Biaxial strain in the (0001) plane as a means to set the band gap of YScGaN3 (P3m1)

At which biaxial strain in the (0001) plane does the band gap of YScGaN3 (P3m1) reach 0.558 eV, within 0.008 eV? We answer this with PBEsol calculations in Quantum ESPRESSO 7.5. Calculations are available only at -3.6, -2.4, -1.2 and 0 %.

At 0 %, the result is 0.724 eV. The first run, at an extreme setting, gave a value too high, so only settings on one side remain. −2.4 % is next and gives 0.642 eV. The last step did not go far enough. The next run, at −3.6 %, gives 0.555 eV. With this result within tolerance, the search for 0.558 eV ends. An exact 0.558 eV would follow at about −3.56 %, interpolated between runs.